# Locating the biaxial strain in the (001) plane that yields a desired volume per atom for Sr2ZrSnO6 (P4/m)

We determine the biaxial strain in the (001) plane at which Sr2ZrSnO6 (P4/m) attains a volume per atom of 14.110 Å³ to within 0.040 Å³, using rigid-ion Morse in LAMMPS 22 Jul 2025. Runs can be carried out only at -1, 0, +1 and +2 %, with no intermediate settings.

The search begins at 0 %, with a result of 13.765 Å³. The value obtained so far is too low. It is known that stretching a crystal usually gives it more volume, so the search moves to +1 % and obtains 13.973 Å³.

A straight line through the last two runs reaches the target at about +1.7 %. The nearest available setting, +2 %, gives 14.188 Å³. The search ends without a matching setting. Adjacent settings +1 % and +2 % bracket the target of 14.110 Å³, yet both miss the tolerance. The nearer result belongs to +2 % (14.188 Å³), and interpolation gives an estimate of about +1.6 %.